**Ge5Sn (C2/m): adjusting biaxial strain in the (001) plane to reach a wanted strain normal to the plane**

At what biaxial strain in the (001) plane does the strain normal to the plane of Ge5Sn (C2/m) come to 0.994 %, within 0.090 %? Calculations with GFN1-xTB in tblite will settle this. It is worth stating the constraint explicitly: the only settings available for runs are -1, -0.5, +0.5 and +1 %.

The first run, at +1 %, gives -0.924 %. The value so far is too low. Since a crystal that is stretched in a plane usually gets thinner across it, the next setting should lie on the side this indicates, and so we take -0.5 %, which gives 0.467 %. If we draw a straight line through the last two points, it meets the target near -1.07 %. We take -1 %, the closest setting we have, and obtain 0.940 %. This is within the tolerance, and the search is complete after three runs.